Finding the pressure at which Ti4Co7Ge6 (Im-3m) reaches a wanted density

We look for the pressure at which Ti4Co7Ge6 (Im-3m) has a density of 7.94 g/cm³ (to within 0.01 g/cm³), using PBE in the unnamed code. Runs can be performed at 0, 1.5, 3, 4.5 and 6 GPa, but not at any intermediate setting.

The first calculation, at 4.5 GPa, yields 7.88 g/cm³.

The result so far is too low. Since pressure raises the density, we move to 6 GPa, which gives 7.94 g/cm³. That result meets the target of 7.94 g/cm³ within the tolerance, and we stop after two runs.